**Target electron affinity: a search among films with (100) faces**

The task is to find a crystal with an electron affinity of 4.150 eV, within 0.020 eV, among 11 films with (100) faces. Calculations run one by one with r2SCAN+D3(BJ) in GPAW. Geometry relaxation was done separately, using PBEsol.

Known band gaps from earlier calculations, listed by candidate:

```
candidate             crystal structure                    film  band gap (eV)
Al2Ga2In2As3P3(100)                   –   8 Å, P at the surface          1.364
GaIn2AsP2(100)                     Imm2                   8.2 Å          1.437
AlGaInAs3(100)                        –  8 Å, As at the surface          1.257
ZnCd2SeS2(100)                    I-4m2                   8.1 Å          1.971
Ga3As2P(100)                      I-4m2                   5.9 Å          0.445
GaInP2(100)                      Pmn2_1                  10.0 Å          1.346
GaIn2P3(100)                      I-4m2                   4.0 Å          1.815
Al2Ga2In2Sb3As3(100)                  –  8 Å, Sb at the surface          0.567
SiGeO4(100)                        P2_1                   4.4 Å          4.991
Al2GaAs3(100)                     I-4m2                   8.0 Å          1.386
Ga5As3P2(100)                      Imm2                   7.9 Å          1.361
```

Earlier results for films with (100) faces show a trend. Those with a larger band gap mostly have a smaller electron affinity. This guides the choice of the next candidate.

1. The first candidate is GaIn2P3(100). Its electron affinity comes out as 3.732 eV.
2. The result is below the target. Ga3As2P(100) has a smaller band gap (0.445 eV) and is tried next. It gives 4.881 eV.
3. Linear estimate from the last two results: band gap of about 1.317 eV. Nearest remaining candidate: GaInP2(100), 1.346 eV. Result: 4.154 eV.

This is the crystal the search was for. The search ends.